The question was which of 9 crystals of space group I-42m that contain sulfur had a band gap of 1.461 eV, within 0.080 eV. It was answered by SCAN calculations in GPAW, one candidate after another. The structures used here had first been relaxed with r2SCAN. The table below gives the known mean atomic mass of each candidate.

| candidate | mean atomic mass (u) |
|---|---|
| Mg2InCuS4 | 44.40 |
| NbCu3S4 | 51.47 |
| Mg2AlCuS4 | 33.42 |
| Na2SrSiS4 | 36.24 |
| GaInCu2S4 | 54.98 |
| ZnCd3S4 | 66.36 |
| GaInAu2S4 | 88.34 |
| Mg2ScCuS4 | 35.67 |
| GaInAg2S4 | 66.07 |

Earlier results for crystals of space group I-42m that contain sulfur showed that those with a higher mean atomic mass mostly had a smaller band gap. This guided the choice of candidates. The first calculation, for Mg2ScCuS4, gave a band gap of 2.191 eV. The value exceeded the target, so the search moved to a higher mean atomic mass, taking Mg2InCuS4 (44.40 u). It gave 1.488 eV. This crystal satisfied the target within the tolerance, and no further candidates were checked.